Finding the biaxial strain in the (001) plane at which CuAgS (Cmcm) reaches a target mean nearest-neighbour distance

Calculations with PBEsol in VASP 6.6.1 are used to find the biaxial strain in the (001) plane at which the mean nearest-neighbour distance of CuAgS (Cmcm) equals 2.2629 Å within 0.0030 Å. Runs are restricted to -3, -2, -1 and 0 %, and the search is confined to these settings.

The first run, at 0 %, gives 2.2975 Å.

It is known that stretching a crystal usually moves its atoms apart. Because the current value is too high, the next run used -2 % and obtained 2.2710 Å.

The last two runs, joined by a straight line, point to about -2.6 %. At -3 %, the nearest available setting, the result is 2.2575 Å.

No setting reaches the target. The neighbouring settings -3 % and -2 % bracket 2.2629 Å, but neither result is within the tolerance. The closer one is -3 %, at 2.2575 Å, and a straight line between the two results would reach the target at about -2.6 %.